Screening crystals that contain cadmium for a chosen value of the effective electron mass

The question here is which of 10 crystals that contain cadmium has an effective electron mass of 0.11 mₑ, within 0.02 mₑ. The effective electron mass is calculated for one candidate at a time with r2SCAN in GPAW.

Earlier calculations give the band gap of each candidate, as listed below.

```
candidate,structure,band gap (eV)
Zn3CdO4,Amm2,0.73
Cd10Te3Se5S2,Pm,0.72
Cd4TeSeS2,P1,0.94
ScAlCdTe4,I-4,1.51
MgCdB4H16,Cmm2,5.08
SrCdF4,P4/mmm,4.77
Cd5PbSe4S2,Cm,1.09
Cd5PbSe3S3,P3m1,1.33
MgCd5Se3S3,P3m1,1.37
Ga2CdSiAs4,I-42m,0.80
```

The choice of the next candidate draws on earlier results for crystals that contain cadmium: there, a larger band gap mostly accompanies a larger effective electron mass. The first candidate is ScAlCdTe4, with an effective electron mass of 0.45 mₑ. Since the value is too high, a crystal with a smaller band gap is chosen next. This is Cd10Te3Se5S2, with 0.72 eV, and it gives 0.10 mₑ. Here the tolerance is met, and this crystal is the one that was looked for.